Looking for the pressure that gives NaCNO (R3m) the wanted volume per atom

We want the volume per atom of NaCNO (R3m) at 12.81 Å³, within 0.10 Å³, and need the pressure that gets us there. Method: PET-MAD-S 1.6, program: UPET. The available settings are limited to 0, 2.5, 5, 7.5 and 10 GPa, and the answer must be sought among these.

Run 1 at 0 GPa gives 13.93 Å³. With the value too high and knowing that pressure lowers the volume per atom, we step over to 5 GPa. That run gives 12.10 Å³.

Going by a linear estimate, about 3.1 GPa. The nearest setting is 2.5 GPa, giving 12.85 Å³. That matches 12.81 Å³ within the tolerance. Search finished.

All runs so far, in the order we ran them:

```
pressure (GPa)	volume per atom (Å³)
0	13.93
5	12.10
2.5	12.85
```